Problem: at which share of Ga replaced by Al does the lattice parameter a of GaInO3 (P6_3/mmc) reach 3.3266 Å, to within 0.0009 Å? We answer this with PBEsol calculations in the unnamed plane-wave code. Keep in mind that calculations are available only at 0, 7.14, 12.5 and 25 %, so the answer has to be one of these settings.

A first run at 7.14 % gives 3.3212 Å. The result falls short of the target. A second point is needed to see the trend, and at 25 % we find 3.3092 Å. The last step went the wrong way, so we try 0 %, on the other side. This gives 3.3263 Å. This is within the tolerance, so the search stops here.